Which of these 8 antimony-doped crystals reaches a maximum gap near the Fermi level of 2.305 eV, to within 0.080 eV? Candidates were calculated one by one, r2SCAN+D3(BJ) in the unnamed plane-wave code.

The distance to the site's neighbours of each candidate is known from earlier calculations:

| candidate | crystal structure | defect | mean distance to neighbours (Å) |
|---|---|---|---|
| GaInTeSe | R3m | Sb-doped, cell of 28 atoms | 2.6086 |
| SiGeSn2O8 | Imm2 | Sb-doped, cell of 48 atoms | 1.9982 |
| CuCSN | R3m | Sb-doped, cell of 32 atoms | 2.0808 |
| Cd2SiGeO6 | R3 | Sb-doped, cell of 40 atoms | 2.0039 |
| Sn4Se7S | P3m1 | Sb-doped, cell of 36 atoms | 2.9001 |
| BeCdSn2P4 | I-4 | Sb-doped, cell of 32 atoms | 2.5501 |
| AlCuSeS | Cm | Sb-doped, −2.25% biaxial strain in the (11-20) plane, cell of 36 atoms | 2.5563 |
| ScN | P6_3/mmc | Sb-doped, cell of 32 atoms | 2.5190 |

Previous results for antimony-doped crystals say that a larger distance to the site's neighbours mostly means a smaller maximum gap near the Fermi level, at least within this group. The search relies on that. Starting with Sb-doped BeCdSn2P4, the maximum gap near the Fermi level comes out as 0.998 eV. Too low. Moving to a smaller distance to the site's neighbours, I ran Sb-doped SiGeSn2O8 (distance to the site's neighbours 1.9982 Å) and got 2.314 eV. That is close enough to 2.305 eV to be within the tolerance, so this crystal is the one sought.